For KAu3S2 (C2/m), we searched for the biaxial strain in the (001) plane yielding a volume per atom of 27.40 Å³ within 0.06 Å³, with each run calculated at the PBE level in Quantum ESPRESSO. Runs can be carried out only at -2.25, -1.5, -0.75 and 0 %, with no intermediate settings.

The search starts at 0 % with a result of 28.07 Å³.

With the current value too high, the choice of the next setting follows from the fact that stretching a crystal usually gives it more volume. Accordingly, −0.75 % is calculated next and yields 27.83 Å³.

According to a linear estimate from the last two runs, the target is reached at about −2.09 %. At −2.25 %, the closest available setting, we find 27.25 Å³.

With the target bracketed by the runs at −2.25 % and −0.75 %, the intermediate setting −1.5 % was tried next and yields 27.57 Å³.

The search ends without a setting inside the tolerance. The neighbouring settings −2.25 % and −1.5 % give results on either side of 27.40 Å³, and of these, −2.25 % is the closer, with 27.25 Å³. Linear interpolation between the two gives about −1.90 % for the target.